Goal: an electron affinity of 4.03 eV for GeSnI4 (single layer), within 0.02 eV, by adjusting the biaxial strain in its plane. All runs use PBE in VASP 6.6.1. Runs are possible at -1.5, -0.75, 0, +0.75 and +1.5 %, and at no settings outside this list.

At 0 %, the first calculation yields 3.97 eV.

That is too low, and one run does not tell me which way to go, so I make a second run at -1.5 %. It gives 3.81 eV.

From the last two runs, a linear estimate gives roughly +0.56 %. I use +0.75 %, as close as the settings allow, and get 4.04 eV.

That is within the tolerance, so the search stops here.